# Search among crystals that contain nitrogen for a target effective hole mass

The question is which of 11 crystals that contain nitrogen has an effective hole mass equal to 0.454 mₑ to within 0.040 mₑ. Candidates are calculated one after another with PBE, using VASP. Prior to these calculations, all structures were relaxed with PBEsol. Table: minimum direct gap of each candidate, taken from earlier calculations.

| candidate | structure | minimum direct gap (eV) |
|---|---|---|
| Sc3AlBN5 | Cm | 1.18 |
| Ga5InN6 | R3 | 1.40 |
| Hf3Ge3N8 | R3 | 1.44 |
| YSc2In2N5 | R3m | 1.15 |
| YSc2In2N5 | C2/m | 1.51 |
| Al2GaBN4 | Pm | 3.70 |
| YAl2N3 | Cmc2_1 | 2.46 |
| Mg2SiGeN4 | Pc | 3.69 |
| HfSiGe4N8 | C2/m | 1.05 |
| InBN2 | Cm | 0.89 |
| InBN2 | P3m1 | 0.84 |

Selection rule, valid for crystals that contain nitrogen: a larger minimum direct gap mostly indicates a larger effective hole mass, according to earlier results. Starting with InBN2 (Cm), the calculation yields an effective hole mass of 0.375 mₑ. To raise the result, HfSiGe4N8 is chosen, whose minimum direct gap is larger (1.05 eV). Its value is 0.457 mₑ. This is the crystal that was looked for. No further candidates are examined.